The target is a basal-plane Drude plasma energy of 4.504 eV, within 0.100 eV, among 16 crystals that contain carbon. Calculations with PBEsol in the unnamed code were done for one candidate at a time. The following table shows the volume per atom of each candidate, which was obtained in earlier calculations.

| candidate | volume per atom (Å³) |
|---|---|
| TiNbCN (R3m) | 10.21 |
| TaMo2CN2 (P-6m2) | 10.22 |
| VWC (I-4m2) | 11.62 |
| VMoC (I-4m2) | 11.60 |
| HfTi2CN2 (P-3m1) | 10.28 |
| WMoC (I-4m2) | 12.13 |
| TaVCN (P-6m2) | 11.39 |
| Li2YB2C (I4/mmm) | 12.53 |
| Zr2TaC2N (P-3m1) | 11.78 |
| HfTiC (R3m) | 14.37 |
| Ti2C (CdI2 type) | 12.95 |
| TaSiC2 (P3m1) | 12.15 |
| ZrHfCO (P3m1) | 12.12 |
| HfNbC (R3m) | 14.84 |
| VMoC2 (R-3m) | 9.45 |
| ZrTiCN (R3m) | 10.95 |

In earlier results for crystals that contain carbon, the volume per atom and the basal-plane Drude plasma energy mostly move in opposite directions, with a larger volume per atom going with a lower basal-plane Drude plasma energy, and this guided the choice.

The calculation for Zr2TaC2N, the first candidate, gives 6.205 eV.

The value is above the target, so the next candidate has a larger volume per atom. This is HfTiC (14.37 Å³), which gives 4.015 eV.

Since the result is too low, I moved to Ti2C, whose volume per atom is smaller at 12.95 Å³, and this gives 3.729 eV.

Ti2C gives a result further from the target, which goes against the rule of thumb and shows that the volume per atom is not all that counts. The search continues below. Since the result is too low, I moved to WMoC, whose volume per atom is smaller at 12.13 Å³, and this gives 4.897 eV.

Based on a straight line through the last two results, the volume per atom needed is about 12.41 Å³. The closest remaining candidate is Li2YB2C (12.53 Å³), giving 4.538 eV.

The result is within the tolerance of the target, which means this is the crystal being looked for. The search took five runs.